**Finding a crystal with a chosen elastic constant C11 among crystals that contain titanium**

There are 16 crystals that contain titanium to choose from. The target is an elastic constant C11 of 326.97 GPa, with a tolerance of 10.00 GPa. The candidates are calculated one after another with HSE06 in the unnamed code.

Earlier calculations give the formation energy for every candidate. We collect them in the following table.

| candidate | structure | formation energy (eV/atom) |
|---|---|---|
| Ti2Co3Ir3 | R-3m | -0.28 |
| Ti2TaSi2 | P4/mbm | -0.85 |
| TiCo2Si2 | I4/mmm | -0.46 |
| Ti3VC4 | I4/mmm | -0.91 |
| HfTiAl4 | F-43m | -0.43 |
| TiAlWC | P-3m1 | -0.46 |
| TiAlCu2 | P4/mmm | -0.21 |
| Ti3N2 | R-3m | -1.62 |
| HfTi3CN3 | Pm-3m | -1.63 |
| TiMnIrGe | F-43m | -0.41 |
| Ti2AlMo | P4/mmm | -0.37 |
| Ti3MoN4 | P-6m2 | -1.31 |
| Ti3Co4Pt | R-3m | -0.21 |
| Ba2TiTaO6 | Fm-3m | -3.12 |
| ZrTiC2 | P-3m1 | -0.95 |
| Ti3Co2Cu | P4/mmm | -0.03 |

The choice of candidate follows earlier results. For crystals that contain titanium, the elastic constant C11 mostly falls as the formation energy rises.

1. The first crystal to be calculated is Ti2TaSi2. It gives 388.88 GPa.
2. This result is too high. So the next candidate should have a higher formation energy. I chose TiCo2Si2, with a formation energy of -0.46 eV/atom. It gives 330.20 GPa.

The result lies within the tolerance. This crystal is the answer, found after two runs.